Finding a given longitudinal speed of sound among crystals that contain cadmium

Goal: a longitudinal speed of sound of 4.897 km/s, within 0.070 km/s, among 10 crystals that contain cadmium. Method PBEsol, program VASP 6.6.1, one crystal per run.

Candidates with their mean nearest-neighbour distance, as calculated before:

```
candidate,mean nearest-neighbour distance (Å)
Ba3CdF8 (Pm-3m),2.479
ZnCdSn2O4 (P4/mmm),2.378
Al3Cd (P-6m2),2.846
SrCaCd4P4 (C2/m),2.683
Cd4HgS5 (R3m),2.529
ZnCdSn2Sb4 (I-4),2.703
Cd3SnTe4 (P4/mmm),2.991
CdCoO2 (P4/mmm),2.226
MgIn4CdO8 (F-43m),2.134
Zn4CdSe3S2 (I-4m2),2.401
```

The choice of candidates relies on earlier results for crystals that contain cadmium, in which a larger mean nearest-neighbour distance has mostly come with a lower longitudinal speed of sound. ZnCdSn2Sb4 first. Result 3.552 km/s. This is too low, so the next candidate has a smaller mean nearest-neighbour distance: CdCoO2, with 2.226 Å. It gives 5.413 km/s. A line through the last two points gives mean nearest-neighbour distance near 2.358 Å. ZnCdSn2O4, at 2.378 Å, is nearest. Result 4.912 km/s. This crystal fits. No further candidates checked.